Locating a wanted band gap among crystals that contain gallium

Among 11 crystals that contain gallium, the search looks for a band gap of 1.7 eV, within 0.1 eV. Each candidate receives its own calculation with PBE+D3 in GPAW 26.7.0. The calculations use crystal structures relaxed beforehand with another method, PBEsol.

The candidates and their known mean atomic masses are as follows.

| candidate | structure | mean atomic mass (u) |
|---|---|---|
| GaIn3N4 | P3m1 | 58.8 |
| GaAgTeSe | P3m1 | 96.0 |
| Al2GaN3 | Cm | 27.6 |
| Ga2SiGeO7 | Cm | 32.0 |
| AlGa3O6 | Cm | 33.2 |
| Ga3AsP2 | Cmc2_1 | 57.7 |
| AlGaIn2As4 | Pmm2 | 78.3 |
| Ga4AsP3 | Cm | 55.8 |
| Al2GaIn3As3P3 | Cm | 65.5 |
| Ga4Sn3Pb | I-42m | 105.3 |
| AlGaPN | Cm | 35.4 |

The search relies on a trend from earlier results for crystals that contain gallium: where the mean atomic mass is higher, the band gap is mostly smaller.

The search starts with AlGaPN, whose band gap comes out at 0.2 eV. Too low. A candidate with a lower mean atomic mass follows, namely Ga2SiGeO7 at 32.0 u, and yields 2.8 eV. That is too high, so the next candidate has a higher mean atomic mass: AlGa3O6, with a mean atomic mass of 33.2 u. It gives 2.7 eV. The search ends without a match. The results so far and the rule that guides the search place the wanted crystal at a mean atomic mass between 33.2 u and 35.4 u, but no untried candidate falls in that range. The closest result belongs to AlGa3O6, at 2.7 eV.